Which of 9 crystals that contain aluminium has a band gap of 0.688 eV, within 0.100 eV? To answer this, the band gap was calculated for one candidate at a time with HSE06 in PySCF 2.15.1. Before these calculations, the structures had been relaxed with PBE.

For each candidate, the known mean atomic mass is given in the following table.

| candidate | mean atomic mass (u) |
|---|---|
| AlCuS2 (I-42d) | 38.66 |
| ScAl3N4 (P-43m) | 22.74 |
| AlBP2 (P3m1) | 24.93 |
| Al2InP3 (P3m1) | 43.62 |
| AlIn2Sb2As (P3m1) | 95.84 |
| GaAlN2 (P3m1) | 31.18 |
| Al2InAs3 (P3m1) | 65.59 |
| Al2InN3 (P3m1) | 35.13 |
| AlIn2As3 (P3m1) | 80.23 |

The choice of candidates was guided by earlier results for crystals that contain aluminium, in which those with a higher mean atomic mass mostly show a smaller band gap.

For Al2InP3, the first candidate, the result is 2.022 eV. The value lies above the target. The search therefore moves to Al2InAs3, whose mean atomic mass of 65.59 u is higher, and obtains 1.344 eV. Next, AlIn2As3 is chosen, since its mean atomic mass of 80.23 u lies nearest to 86.85 u, where a straight line through the last two results meets the target. It gives 0.621 eV. Hence this crystal is the one being looked for, and no further candidates need to be examined.